For Sc3Al3Ga2P8 (Cmm2), the biaxial strain in the (001) plane required to bring the strain normal to the plane to -0.9 %, within 0.2 %, was established by a series of PET-MAD-S 1.6 calculations with UPET 0.3.1. The search is limited to the values -1.6, -0.8, +0.8 and +1.6 %, at which calculations can be performed.

A first run at -0.8 % gave 0.9 %. The value obtained so far was too high. Since a crystal that is stretched in a plane usually gets thinner across it, the search moved to +1.6 %, which gave -1.8 %. A straight line through the last two runs reaches the target at about +0.80 %. The nearest available setting, +0.8 %, gave -0.9 %. The deviation from the target of -0.9 % is smaller than the tolerance, and the search was stopped at this point.